### Finding the biaxial strain in the (001) plane that gives Ta3Mo (P4/mmm) the wanted mean nearest-neighbour distance

The question is at which biaxial strain in the (001) plane the mean nearest-neighbour distance of Ta3Mo (P4/mmm) reaches 2.790 Å, within 0.001 Å. We answer it with PET-OMAD-S calculations in UPET. The set of possible runs is limited to -2.25, -1.5, -0.75 and 0 %.

So first we try 0 %. That gives 2.803 Å. The value so far is too high. We know that stretching a crystal usually moves its atoms apart, so the next setting should lie on the side that corrects this. That points to -1.5 %, which gives 2.795 Å. If we draw a straight line through the last two runs, it reaches the target at about -2.44 %. The nearest setting we can use is -2.25 %, and that gives 2.790 Å. This result is within the tolerance, which ends the search.